This search seeks the biaxial strain in the (001) plane for which PbZrO3 (Amm2) has a density of 7.812 g/cm³, with a tolerance of 0.010 g/cm³. Each run is a PBEsol calculation performed in SIESTA. Within this study, a crystal can be evaluated at -1.6, -0.8, 0, +0.8 and +1.6 % only.

The search begins at 0 %, where the result is 7.941 g/cm³.

The result up to this point is too high. Given that stretching a crystal usually lowers its density, the setting +1.6 % is examined next. It gives 7.806 g/cm³. This is within the tolerance around the target, and no further runs are needed. The search required two runs in total.